# Search over pressure for a prescribed density of Si5GeC6 (P3m1)

At which pressure does Si5GeC6 (P3m1) attain a density of 3.710 g/cm³, within a tolerance of 0.007 g/cm³? Calculations with PBE in VASP are used to answer this. Calculations are available only at the following settings: 0, 2, 4 and 6 GPa.

An initial calculation at 0 GPa yields 3.662 g/cm³.

With the value too low, the relation that pressure raises the density determines the side on which to continue. The run at 2 GPa returns 3.697 g/cm³.

Moving in the same direction as before, the next run is made at 4 GPa. It gives 3.732 g/cm³.

No available setting reproduces 3.710 g/cm³ within the tolerance. The neighbouring settings 2 GPa and 4 GPa bracket the target, and the better of them, 2 GPa, gives 3.697 g/cm³. A straight line through both results reaches the target at approximately 2.7 GPa.